# Finding the biaxial strain in the (100) plane at which W2MoSi6 (C222) reaches the wanted density

To see where the density of W2MoSi6 (C222) comes to 8.637 g/cm³ within 0.010 g/cm³, I varied the biaxial strain in the (100) plane and calculated each case with PBEsol in VASP. Runs are possible only at 0, +0.5, +1 and +1.5 %.

Starting at +1.5 %, I got a value of 8.576 g/cm³. The value so far was too low. Since stretching a crystal usually lowers its density, I knew which side to go to, and the next run at +1 % gave 8.641 g/cm³. That falls within the tolerance, so I did not need further runs. It took two runs in all.